Among 11 crystals of two elements, I search for a transverse speed of sound of 2.62 km/s within 0.06 km/s, using MEAM in LAMMPS 22 Jul 2025 for one candidate after another. For all candidates, the mean atomic mass is known in advance:

```
candidate	structure	mean atomic mass (u)
Al3Co	Cu3Au type	34.97
CoNi6	C2/m	58.73
CoCu4	C2/m	62.62
Si7C	P-43m	26.08
NiCu3	Cu3Au type	62.33
MnCo3	Pmmm	57.93
FePd3	Pmmn	93.78
FePd	R-3m	81.13
MnFe3	P2/m	55.62
FeNi3	Cu3Au type	57.98
Cr5Co	Cmmm	53.15
```

In earlier results for crystals of two elements, the transverse speed of sound mostly falls as the mean atomic mass rises, so a higher mean atomic mass points to a lower transverse speed of sound. I picked candidates on that basis.

My first calculation is for FeNi3 and gives 3.32 km/s. To bring the value down, I pick FePd, with a higher mean atomic mass (81.13 u), and get 2.20 km/s. Since the value is below the target, I choose CoCu4, whose mean atomic mass is lower at 62.62 u. Its result is 2.50 km/s. The last result falls short, so I turn to CoNi6, whose mean atomic mass of 58.73 u is lower. This gives 3.23 km/s. Since the value is above the target, I choose NiCu3, whose mean atomic mass is higher at 62.33 u. Its result is 2.61 km/s. After five runs, NiCu3 reaches the target with 2.61 km/s.